Which of 16 crystals that contain sulfur has a band gap of 1.567 eV, to within 0.100 eV? To answer this, the band gap is calculated for individual candidates in turn, using LDA in Quantum ESPRESSO. All crystal structures had been relaxed with PBEsol before the present calculations were made. The mean atomic masses of the candidates are known beforehand and are tabulated below.

```
candidate	mean atomic mass (u)
Cr2CuS4 (P2/m)	42.3
PdPtTeS (Pmm2)	115.3
Na3SbS4 (I-43m)	39.9
Na2CdSiS4 (I-42m)	39.3
Cd2SeS (P3m1)	84.0
ZnPbS2 (R-3m)	84.2
NbVS4 (Cmmm)	45.3
BeSO4 (I-4)	17.5
Rb2Se2SN2O3 (Pm)	43.7
YAuS2 (R-3m)	87.5
BaSnC2S2N2Cl2 (Pm)	44.3
ZrS2 (Pca2_1)	51.8
AlGaCu2S4 (I-4)	44.0
BaS2 (I4/mmm)	67.2
Hg2SeS (P4/mmm)	128.1
CoSbS (Pmn2_1)	70.9
```

The selection relies on a trend seen in earlier results for crystals that contain sulfur: those with a higher mean atomic mass mostly have a smaller band gap.

A first calculation, for Cr2CuS4, gives 0.000 eV.

Since the result falls short of the target, the next candidate should have a lower mean atomic mass. This is BeSO4 (17.5 u), which gives 6.903 eV.

Using a linear estimate from the last two results, the target corresponds to a mean atomic mass of about 36.7 u. Na2CdSiS4 is closest with 39.3 u, and its calculation yields 1.626 eV.

This is the crystal that was sought, and the search ends.